# Finding an electron affinity match among films that contain oxygen

Goal: among 12 films that contain oxygen, find one with an electron affinity of 3.356 eV, within 0.100 eV. Electron affinity is calculated one candidate at a time with r2SCAN+D3(BJ)-ATM in the unnamed code. Band gap of the candidates, from earlier calculations:

| candidate | crystal structure | film | band gap (eV) |
|---|---|---|---|
| BiVO4(101) | I4_1/a | 4.7 Å | 3.489 |
| TaNbO5(010) | P2_1/m | 5.7 Å | 2.919 |
| ThSiO4(110) | I4_1/amd | 5.0 Å | 4.374 |
| Li2O(311) | antifluorite | 18.0 Å | 3.108 |
| Sc2TaNbO8(010) | Cmmm | 10.4 Å | 2.483 |
| BaZrO3(100) | I4/mcm | 11.9 Å | 4.041 |
| Ca2Ge3O8(110) | C2/m | 15.4 Å | 3.774 |
| NbGaO4(001) | P2/c | 7.4 Å | 3.087 |
| In2O3(010) | Pbcn | 11.0 Å | 0.769 |
| TiO2(101) | I4_1/amd | 10.5 Å | 2.932 |
| Mg3Zn2O5(110) | I4/mmm | 4.2 Å | 2.729 |
| NbVO5(010) | Cm | 3.7 Å | 2.631 |

The choice follows a trend seen before in films that contain oxygen. A larger band gap there mostly means a smaller electron affinity.

First candidate: NbVO5(010). Electron affinity: 4.518 eV. This is too high, so a crystal with a larger band gap comes next: BiVO4(101), whose band gap is 3.489 eV. It gives 3.399 eV. This crystal is the one the search was looking for.